Goal: a minimum direct gap of 0.30 eV (tolerance 0.01 eV) for Ga3In5Te3Se5 (Cm), by adjusting the strain along [010] under uniaxial stress. Method: PBE+D3(BJ) in GPAW. I can only run calculations at the following settings: -3, -2, -1 and 0 %.

Starting point: 0 %, result 0.17 eV.

I started at the end of the available range and got a value that was too low. That leaves only the settings on one side, and I continued with -2 %, which gave 0.30 eV. The result lies within the tolerance of the target, so no further runs are needed.